Among 17 crystals that contain molybdenum, one with a transverse speed of sound of 4.08 km/s within 0.10 km/s is sought. PET-OMat-S calculations in UPET treat one candidate at a time. Earlier calculations give the volume per atom of each candidate, listed below.

| candidate | structure | volume per atom (Å³) |
|---|---|---|
| Al4Ir2Ru2Mo | P3m1 | 17.1 |
| GaFeMo | I4mm | 13.4 |
| W3Mo5N8 | P3m1 | 10.2 |
| Au7Mo | Fm-3m | 17.9 |
| MoSiGe | Fdd2 | 14.5 |
| Nb2Mo2Se5S | Pm | 19.6 |
| K2IrMoO6 | P4/mmm | 12.4 |
| Ca2NiMoO6 | Fm-3m | 12.0 |
| Ti2TaAl12Mo | P4/mmm | 15.6 |
| Ru3Mo | Cu3Au type | 14.3 |
| NiPtMo2 | Pmmm | 14.4 |
| ZrHfMoN3 | P-3m1 | 11.3 |
| ZrHf2MoO8 | Pmm2 | 11.0 |
| NbCoMo | Ima2 | 14.8 |
| TiVIrMo | F-43m | 14.6 |
| Re3MoO12 | P4/mmm | 13.7 |
| TaMoN2 | P-3m1 | 10.5 |

Earlier results for crystals that contain molybdenum show that those with a larger volume per atom mostly have a lower transverse speed of sound. This trend guides the choice of candidates, and it applies only to crystals that contain molybdenum.

1. A first calculation for ZrHfMoN3 yields 3.04 km/s.
2. The next candidate, TaMoN2, has a smaller volume per atom of 10.5 Å³ and gives 4.12 km/s.

This matches the target of 4.08 km/s within the tolerance, so the crystal is the one looked for.